### Searching crystals that contain indium for a wanted band gap

Among 14 crystals that contain indium, which one reaches a band gap of 0.605 eV, within 0.100 eV? We calculate the band gap with HSEsol in VASP 6.6.1, candidate by candidate. The crystal structures were relaxed beforehand with PBEsol. For each candidate, the mean atomic mass is already known:

| candidate | structure | mean atomic mass (u) |
|---|---|---|
| InCuSe2 | P-4m2 | 84 |
| Al5Ga2InSb2As6 | Pm | 68 |
| InBPN | P3m1 | 43 |
| In2S3 | R-3c | 65 |
| GaInO3 | R3c | 47 |
| GaInN2 | R3m | 53 |
| Al2GaInO6 | R3 | 33 |
| Sc3AlInN5 | P2/m | 35 |
| La3InO | Pm-3m | 110 |
| CsKInAgCl6 | F-43m | 61 |
| AlInCu2O4 | C2/m | 42 |
| ScInN2 | C2/m | 47 |
| GaInO3 | R32 | 47 |
| AlInAs2 | P-4m2 | 73 |

Among crystals that contain indium, a higher mean atomic mass mostly goes with a smaller band gap. Earlier results show this. It guides which candidate to try next. The first candidate is La3InO. Its band gap comes out as 0.000 eV. The last result is too low. So the next candidate has a lower mean atomic mass: InCuSe2, at 84 u. It gives 0.605 eV. That crystal meets the target of 0.605 eV. The search ends after two runs.